### Tuning the lattice parameter c of TiVMoN3 (P3m1) by changing the pressure

In this example we wanted to know at which pressure the lattice parameter c of TiVMoN3 (P3m1) reached 7.430 Å, within 0.002 Å. We answered this with PBEsol calculations in VASP. We could only run calculations at 0, 2, 4 and 6 GPa, so we limited the search to these settings.

Our first run was at 2 GPa. It gave 7.458 Å.

We were too high at this stage. Since pressure usually shortens the lattice parameters, we moved to 6 GPa, on the side that should correct this. That run gave 7.431 Å. This met the target of 7.430 Å within the tolerance, so we stopped.